Which pressure gives ZrNb5N6 (R32) the density we want

The question is at which pressure the density of ZrNb5N6 (R32) reaches 8.031 g/cm³, within 0.007 g/cm³. I answer it with r2SCAN calculations in VASP 6.6.1. I can run the calculations at 0, 1.5, 3 and 6 GPa and at no other settings.

The first result, at 0 GPa, is 7.995 g/cm³. The value so far is too low. Since pressure raises the density, I move to 3 GPa, which gives 8.069 g/cm³. A straight line through the last two results points to about 1.5 GPa. I run 1.5 GPa, the closest setting available, and it gives 8.032 g/cm³. It falls within the tolerance, which ends the search after three runs.